Adjustment of the biaxial strain in the (0001) plane to reach a chosen mean nearest-neighbour distance for Cr3FeO6 (R3)

The aim here is to find the biaxial strain in the (0001) plane at which Cr3FeO6 (R3) has a mean nearest-neighbour distance of 1.926 Å, within 0.001 Å, using rigid-ion Morse calculations in LAMMPS. No intermediate settings are available, as runs are limited to -3, -2, -1 and 0 %.

We start at -3 %, which gives 1.911 Å. At this point the result is too low. It is known that stretching a crystal usually moves its atoms apart, so the search moves to -2 %, obtaining 1.918 Å. The last two runs, joined by a straight line, point to about -0.9 %. Running at the nearest available setting, -1 %, gives 1.925 Å. That is within the tolerance of the target value, and no further runs are needed.